We determine the strain along a shortest lattice vector under uniaxial stress for which the minimum direct gap of Bi2S3 (single layer) comes to 2.30 eV, within 0.04 eV, by a sequence of calculations with GLLB-SC in GPAW 26.7.0. The crystal structures had previously been relaxed with PBE. At settings other than 0, +1.5, +3 and +6 %, no runs could be done.

The calculation at +3 % serves as a starting point and gives 2.40 eV.

The value lies above the target. To establish the direction of change, a further run is made at 0 %, which yields 2.53 eV.

By a linear estimate based on the last two runs, the target lies at about +5.3 %. The next run is therefore at +6 %, with the result 2.21 eV.

The settings +3 % and +6 % are adjacent, and the target of 2.30 eV lies between their results, but neither result falls within the tolerance. The closer of the two is +6 %, with 2.21 eV. Linear interpolation between them reaches the target at about +4.6 %.